## Finding the pressure that gives MgSn3O4 (P4mm) a target volume per atom

At which pressure does MgSn3O4 (P4mm) attain a volume per atom of 16.359 Å³, within 0.070 Å³? MACE-MPA-0+D3(BJ) calculations in MACE 0.3.16 address this. Runs are available at 0, 0.5, 1 and 2 GPa and at no intermediate values.

At 0 GPa, the initial calculation yields 17.673 Å³.

Because pressure lowers the volume per atom, a result that is too high points to 0.5 GPa as the next setting. This run gives 17.436 Å³.

Further along, at 2 GPa, the result is 16.362 Å³.

The result agrees with the target of 16.359 Å³ within the tolerance, and the search is complete.